Among 13 crystals of space group P4/mmm, one with a longitudinal speed of sound of 6.07 km/s is sought. The tolerance is 0.10 km/s. Calculations run one by one with the unnamed plane-wave code and PBEsol.

The table below lists one value per candidate. That value is the volume per atom, taken from earlier calculations.

\begin{tabular}{lr}
\hline
candidate & volume per atom (Å³) \\
\hline
GaNi5P & 11.169 \\
SrCaTe2 & 33.716 \\
ZrCrCN & 10.594 \\
Ti3Zn2W & 15.261 \\
TiAlCo2 & 11.956 \\
Al5CoRu4 & 12.843 \\
Nb3AlCu2 & 15.108 \\
SrTi2PbO6 & 11.913 \\
CoMoSi4 & 12.459 \\
AlCu2Mo & 12.936 \\
HfTiPb2O6 & 13.052 \\
TiRuPb2O6 & 12.022 \\
AlNi2Cu & 11.144 \\
\hline
\end{tabular}

For crystals of space group P4/mmm, the volume per atom and the longitudinal speed of sound tend to move in opposite directions. A larger volume per atom usually means a lower longitudinal speed of sound. The search uses this pattern. The calculation for Nb3AlCu2 comes first. Its longitudinal speed of sound is 5.77 km/s. The target is higher. Hence AlCu2Mo is tried, whose volume per atom is smaller at 12.936 Å³. Its value is 6.04 km/s. The crystal matches the target within the tolerance. No further candidates are needed.